The task: find the biaxial strain in the (001) plane at which CdO (rock salt) has a density of 8.101 g/cm³, within 0.020 g/cm³. We calculate with r2SCAN in the unnamed code. We treat the settings as a discrete list: -2, -1, 0, +1 and +2 %. A run at any value outside this list is not possible.

The first run, at 0 %, gives 8.184 g/cm³.

So far the result is too high. We know that stretching a crystal usually lowers its density. This points us to +2 %, and the run there gives 8.021 g/cm³.

If we draw a straight line through the last two results, it hits the target near +1.0 %. At +1 %, the nearest setting, we obtain 8.103 g/cm³.

This is within the tolerance, so the search stops here.